The biaxial strain in the (0001) plane required for the Fermi velocity of Ag (P6_3/mmc) to reach 13.390 ×10⁵ m/s, within a tolerance of 0.007 ×10⁵ m/s, is located by a series of PBEsol runs in Elk. Calculations were restricted to -1.2, 0, +1.2 and +2.4 %.

The first run, at 0 %, gives 13.497 ×10⁵ m/s. Being too high, this value is followed by a second run at +2.4 %, which is needed to determine the direction of change and gives 13.376 ×10⁵ m/s. Since the target lies between the results at 0 % and +2.4 %, a run at +1.2 % is performed next, yielding 13.413 ×10⁵ m/s. No setting meets the tolerance. The neighbouring settings +1.2 % and +2.4 % give results either side of the target of 13.390 ×10⁵ m/s, but neither lies close enough. The nearer is +2.4 %, with 13.376 ×10⁵ m/s, and a straight line between the two results reaches 13.390 ×10⁵ m/s at about +1.9 %.

The following table gives all runs described above, in the sequence in which they were carried out.

| strain (%) | mean Fermi velocity (×10⁵ m/s) |
|---|---|
| 0 | 13.497 |
| 2.4 | 13.376 |
| 1.2 | 13.413 |